We have 15 crystals that contain copper to choose from. We want one with a transverse speed of sound of 2.49 km/s, give or take 0.05 km/s. Each candidate is calculated in turn with SevenNet-l3i5 in SevenNet. The table below lists the mean nearest-neighbour distance for every candidate, taken from earlier calculations.

```
candidate    structure  mean nearest-neighbour distance (Å)
AlCuIrRu          P4mm                                 2.57
Al5Ni2Cu2Pt       P3m1                                 2.43
AlInCu2Te4         I-4                                 2.64
InCu2Ag             Pm                                 2.69
CoNiCu2             Cm                                 2.48
CoNiCuGe2           Pm                                 2.41
Al5CuIr             Cm                                 2.58
CaLiAlCu         F-43m                                 2.87
NaLiCu2O4          P-1                                 1.95
InCuAu            Cmcm                                 2.74
Cu2Ir2W3Mo          Pm                                 2.69
Co2Cu3            R-3m                                 2.49
CoCu              R-3m                                 2.50
Sc2V2CuIr       P4/mmm                                 2.71
CuIr            P4/mmm                                 2.67
```

To choose, we use what earlier results show for crystals that contain copper. Those with a larger mean nearest-neighbour distance mostly have a lower transverse speed of sound.

We begin with CaLiAlCu and get 2.32 km/s. The result is too low. We move to a smaller mean nearest-neighbour distance and take InCuAu (2.74 Å). It gives 1.08 km/s. This is further from the target than before, even though InCuAu was chosen by the rule of thumb. Clearly the mean nearest-neighbour distance is not the only thing that matters. We keep going. We are below the target. So we look for a smaller mean nearest-neighbour distance. NaLiCu2O4, at 1.95 Å, gives 2.74 km/s. We are above the target. So we look for a larger mean nearest-neighbour distance. CoNiCuGe2, at 2.41 Å, gives 2.45 km/s. It meets the target within the tolerance. We have found our crystal.